The task: among 10 crystals with the zinc-blende structure, find one with a density of 5.5 g/cm³, within 0.2 g/cm³. Each candidate takes an r2SCAN+SOC calculation in VASP, run one after another.

For guidance we use the mean atomic mass, which is known for all candidates:

| candidate | mean atomic mass (u) |
|---|---|
| GeSn | 96 |
| BP | 21 |
| CdTe | 120 |
| MoC | 54 |
| SiC | 20 |
| GaP | 50 |
| AlSb | 74 |
| InN | 64 |
| WC | 98 |
| MgTe | 76 |

We can use a trend from earlier results: in crystals with the zinc-blende structure, a higher mean atomic mass usually comes with a higher density.

First comes AlSb: 4.2 g/cm³.

This lies below the target. A crystal with a higher mean atomic mass comes next, namely GeSn (96 u), and the result is 5.5 g/cm³.

GeSn gives 5.5 g/cm³, close enough to 5.5 g/cm³, so the search ends here after two runs.